Goal: the biaxial strain in the (0001) plane at which Y2O3 (R-3c) has a minimum direct gap of 7.986 eV, within 0.030 eV. Calculations with GLLB-SC in GPAW. Structures were relaxed beforehand with PBE. Only -1.5, -0.75, 0, +0.75 and +1.5 % are available as settings.

The first setting, 0 %, gives 8.264 eV. Above target, direction unknown. Second run at -0.75 %: 8.415 eV.

The last two points, joined by a straight line, give about +1.38 %. Closest available is +1.5 %, giving 7.981 eV. Done: +1.5 % gives 7.981 eV, close enough to 7.986 eV, in three runs.